### Selecting from sheets that contain chromium by energy above the bulk

The search covers 8 sheets that contain chromium and seeks an energy above the bulk of 0.314 J/m², within 0.010 J/m², using PBE+D3(BJ) in VASP for one candidate after another. Earlier calculations provide the mean nearest-neighbour distance of every candidate. The table shows these values.

\begin{tabular}{lrr}
\hline
candidate & form & mean nearest-neighbour distance (Å) \\
\hline
CrCo3O8 & single layer & 1.88 \\
Mn3CrO8 & single layer & 1.92 \\
VCrS4 & 2 layers & 2.32 \\
Mn2CrO6 & 2 layers & 1.91 \\
CrSiTe3 & single layer & 2.52 \\
CrNiO4 & single layer & 1.90 \\
NbCrS4 & 2 layers & 2.34 \\
Cr2SiGeTe6 & single layer & 2.56 \\
\hline
\end{tabular}

Among sheets that contain chromium, a larger mean nearest-neighbour distance mostly goes with a higher energy above the bulk, according to earlier results. The search uses this to choose candidates. Starting with VCrS4, the search obtains 0.573 J/m². Too high. A candidate with a smaller mean nearest-neighbour distance follows, namely CrCo3O8 at 1.88 Å, and yields 0.313 J/m². The crystal therefore fits the target, which ends the search.